# Finding a target static permittivity among crystals that contain fluorine

Here we search 11 crystals that contain fluorine for a static permittivity of 5.0, allowing 0.2. The calculations use r2SCAN+D3(BJ) in the unnamed code and treat one candidate at a time. The following table gives the minimum direct gap for each candidate, as obtained in earlier calculations.

\begin{tabular}{lr}
\hline
candidate & minimum direct gap (eV) \\
\hline
BaClF (P4/nmm) & 5.9 \\
BaTiF6 (R-3m) & 5.2 \\
Cs2SiF6 (Fm-3m) & 8.2 \\
SnAs2H22C16Br6F2 (P-1) & 2.3 \\
TiZnF6 (R-3) & 4.6 \\
BaYSe2F (P4/mmm) & 2.2 \\
HfZnF6 (R-3) & 7.4 \\
CaClF (P4/nmm) & 6.3 \\
SrCa2F6 (I4/mmm) & 7.9 \\
MgF2 (rutile) & 8.1 \\
SrClF (P4/nmm) & 6.5 \\
\hline
\end{tabular}

To choose among the candidates, we use a trend seen in earlier results for crystals that contain fluorine: those with a larger minimum direct gap mostly show a lower static permittivity. For Cs2SiF6, the first crystal we calculate, the static permittivity is 4.7. That lies below the target, so we look for a smaller minimum direct gap. The choice is MgF2, whose minimum direct gap is 8.1 eV, and the result is 5.1. That matches the target of 5.0, so this is the crystal we wanted, and the search is complete after two runs.